In this section I try to find which of 13 films with (100) faces that contain arsenic has a work function of 3.955 eV to within 0.050 eV, calculating the work function of one candidate after another with PBE in Quantum ESPRESSO. From earlier calculations, the mean nearest-neighbour distance is available for every candidate, as shown in the following table.

| candidate | crystal structure | film | mean nearest-neighbour distance (Å) |
|---|---|---|---|
| TaAsP(100) | C2/m | 12.1 Å | 2.57 |
| MnCoAs2(100) | Pmn2_1 | 5.2 Å | 2.34 |
| SrPd2As2(100) | I4/mmm | 8.9 Å | 2.64 |
| NbAs2(100) | C2/m | 4.1 Å | 2.59 |
| BaAgRhAs2(100) | I-4m2 | 6.7 Å | 2.66 |
| Ga3In2As3N2(100) | Imm2 | 3.9 Å | 2.23 |
| CaNi2As2(100) | I4/mmm | 8.2 Å | 2.45 |
| LaZn2InAs(100) | P4/nmm | 7.1 Å | 2.78 |
| Ga3AsN2(100) | I-4m2 | 7.0 Å | 2.02 |
| RbRuMoAs2(100) | I-4m2 | 3.9 Å | 2.68 |
| NbAs(100) | I4_1md | 6.9 Å | 2.57 |
| BaYAs(100) | I4/mmm | 8.9 Å | 3.09 |
| Pd2PbAs2(100) | P4/nmm | 4.4 Å | 2.58 |

The choice of candidates was guided by earlier results for films with (100) faces that contain arsenic, which show that those with a larger mean nearest-neighbour distance mostly have a smaller work function. I started with Ga3In2As3N2(100), and its work function comes out as 4.492 eV. Because the last result is too high, CaNi2As2(100) was taken next, as its mean nearest-neighbour distance of 2.45 Å is larger, and the calculation gives 4.085 eV. The result is too high, which points to a larger mean nearest-neighbour distance. The next candidate is therefore TaAsP(100), with a mean nearest-neighbour distance of 2.57 Å, and it gives 4.647 eV. Contrary to the rule of thumb, the result for TaAsP(100) went away from the target, showing that the mean nearest-neighbour distance is not all that counts, and so the search carries on. Since the result is too high, I chose a crystal with a larger mean nearest-neighbour distance next, namely LaZn2InAs(100) (2.78 Å), and it gives 3.923 eV. As this falls within the allowed deviation from 3.955 eV, this crystal is the one that was sought, and the search stopped here.